## A screen of crystals that contain silver for a chosen maximum zone-centre phonon frequency without LO shift

We have 9 crystals that contain silver. We want one whose maximum zone-centre phonon frequency without LO shift is 566.91 cm⁻¹, give or take 20.00 cm⁻¹. The maximum zone-centre phonon frequency without LO shift comes from PBE calculations in the unnamed code, one crystal after another. Each candidate's mean nearest-neighbour distance has been calculated before. The values are listed below.

```
candidate	mean nearest-neighbour distance (Å)
InAg2Sn (P-6m2)	2.990
AlGaAg2S4 (I-4)	2.357
LiAgH2 (Pmn2_1)	1.864
ZnIn2Ag (Heusler)	3.057
GaAgAsCl (I2_12_12_1)	2.465
AgBiO2 (P6_3/mmc)	2.159
BaZrAg2Te4 (Cmm2)	2.847
Ag3Pd (I4/mmm)	2.881
Mg2ZnAg (Heusler)	2.875
```

Earlier results for crystals that contain silver show that a larger mean nearest-neighbour distance mostly goes with a lower maximum zone-centre phonon frequency without LO shift. This guides the choice.

For ZnIn2Ag, the first candidate, the maximum zone-centre phonon frequency without LO shift is 89.68 cm⁻¹.

Since the result is too low, we choose a crystal with a smaller mean nearest-neighbour distance. This is GaAgAsCl, at 2.465 Å. Its result is 284.11 cm⁻¹.

Below the target. Next candidate: AgBiO2, with a smaller mean nearest-neighbour distance of 2.159 Å. Result: 566.68 cm⁻¹.

So this is the crystal we were looking for.